## WS2 (single layer): the biaxial strain in its plane needed for a target mean nearest-neighbour distance

Target: a mean nearest-neighbour distance of 2.4001 Å, within 0.0010 Å, for WS2 (single layer). Setting varied: biaxial strain in its plane. Method: LDA in VASP. Only the settings -1.5, 0, +1.5 and +3 % can be computed.

A first calculation at 0 % returns 2.3902 Å.

The current value is too low, and stretching a crystal usually moves its atoms apart. This points to +1.5 % as the next setting. It gives 2.3996 Å.

This matches the target within the tolerance. The search ends here, after two runs.